### Finding the strain along [11-20] under uniaxial stress that gives MgHfIn2O6 (P-3m1) the wanted volume per atom

Target for MgHfIn2O6 (P-3m1): a volume per atom of 12.725 Å³, within 0.004 Å³. I change the strain along [11-20] under uniaxial stress and calculate each setting with r2SCAN in the unnamed code. Runs are possible at 0, +0.75, +1.5 and +2.25 % and at no other setting.

At 0 % the result is 12.668 Å³.

The current value is too low, and stretching a crystal usually gives it more volume. That points me to +0.75 %, which came out at 12.697 Å³.

A straight line through the last two runs reaches the target at about +1.47 %. The nearest setting available is +1.5 %, which gives 12.726 Å³.

Close enough to 12.725 Å³. Search done.